Our task concerns MgWS4 (P2/c). We look for the biaxial strain in the (100) plane at which its volume per atom is 19.79 Å³, within 0.03 Å³. The calculations use PBEsol and run in the unnamed plane-wave code. Keep in mind that only a few settings are available. They are -4.5, -3, -1.5 and 0 %.

At 0 %, the first calculation yields 20.01 Å³. The current value is too high. Here the physics helps, since stretching a crystal usually gives it more volume. The next setting is therefore -3 %. It gives 19.58 Å³. Let us use a straight line through the last two results. It suggests about -1.5 %. The closest setting we can run is -1.5 %. The result there is 19.80 Å³. We have hit the target within the tolerance. The search is over.